For MgPbTeSe (P3m1), the question was at which pressure its lattice parameter a would equal 4.12 Å, within 0.01 Å. It was answered with LDA calculations run in CP2K 2026.2. No runs were possible at settings other than 0, 1.5, 3 and 4.5 GPa.

The first calculation was done at 0 GPa and gave 4.25 Å. The last value was too high. The next setting, 1.5 GPa, was taken from the side indicated by the fact that pressure usually shortens the lattice parameters, and the run gave 4.18 Å.

The straight line through the two latest points met the target at about 2.8 GPa. At 3 GPa, the nearest available setting, the result was 4.12 Å. The result matched the target of 4.12 Å within the tolerance, and no further runs were made.